Using SevenNet-l3i5 in SevenNet, we calculate the surface energy of 10 films with (11-20) faces one by one until a value of 0.307 J/m², within 0.050 J/m², turns up.

Earlier calculations give the following values of mean nearest-neighbour distance for the candidates:

| candidate | crystal structure | film | mean nearest-neighbour distance (Å) |
|---|---|---|---|
| ZrHfCN(11-20) | R3m | 4.9 Å | 2.196 |
| Al2AsP(11-20) | R3m | 13.8 Å | 2.388 |
| ZnSiN2(11-20) | P3m1 | 7.7 Å | 1.784 |
| GaInSb2(11-20) | P3m1 | 9.1 Å | 2.714 |
| PdTeSe(11-20) | P3m1 | 9.9 Å | 2.531 |
| Y2C(11-20) | R-3m | 5.3 Å | 2.317 |
| TaSiC2(11-20) | P6_3mc | 8.0 Å | 1.917 |
| ScGaO3(11-20) | R-3 | 7.8 Å | 1.947 |
| ZnGeN2(11-20) | P3m1 | 6.4 Å | 1.861 |
| CaCd2P2(11-20) | P-3m1 | 8.5 Å | 2.662 |

Earlier results for films with (11-20) faces show that those with a larger mean nearest-neighbour distance mostly have a lower surface energy. We use this to guide the choice.

First up is ScGaO3(11-20), which gives 1.209 J/m². That result is too high, so a crystal with a larger mean nearest-neighbour distance comes next: Al2AsP(11-20), whose mean nearest-neighbour distance is 2.388 Å. It gives 0.754 J/m². The value is above the target. A larger mean nearest-neighbour distance is therefore sought, and CaCd2P2(11-20) (2.662 Å) is calculated next, giving 0.614 J/m². The last value is too high. A larger mean nearest-neighbour distance points to GaInSb2(11-20), at 2.714 Å, which gives 0.299 J/m². That matches the target within the tolerance. This crystal is the one we were looking for.